Band gap across films that contain zinc: search for a target value

Among 10 films that contain zinc, I searched for one whose band gap is 0.79 eV to within 0.07 eV. Each candidate was calculated separately with PBEsol in the unnamed plane-wave code.

The table below gives the mean nearest-neighbour distance of each candidate, taken from earlier calculations.

```
candidate,crystal structure,film,mean nearest-neighbour distance (Å)
ZnCd2S3(100),C2,18.0 Å,2.381
Zn4CdTe4Se(100),Imm2,4.3 Å,2.508
Zn2AgRu(100),–,"7 Å, Ag at the surface",2.582
Zn4CdTeSe4(010),Imm2,4.1 Å,2.410
HgZnTe2(110),I-42d,8.9 Å,2.638
Zn2Cd2SeS3(11-20),R3m,10.0 Å,2.375
SrCaZn4P4(010),C2/m,6.0 Å,2.476
Lu4Zn2CuIr(10-10),R-3m,5.5 Å,2.759
ZnHgSe2(100),Pna2_1,10.7 Å,2.450
Zn3Hg2TeS4(11-20),–,"8 Å, Te at the surface",2.368
```

Among films that contain zinc, earlier results indicate that a larger mean nearest-neighbour distance usually comes with a smaller band gap. This tells me which candidate to try. I began with Zn3Hg2TeS4(11-20), whose band gap I calculated as 1.51 eV. The result is above the target. Next came SrCaZn4P4(010), with a larger mean nearest-neighbour distance of 2.476 Å, which gave 0.76 eV. For SrCaZn4P4(010) I obtained 0.76 eV, which meets the target. In total I needed two runs.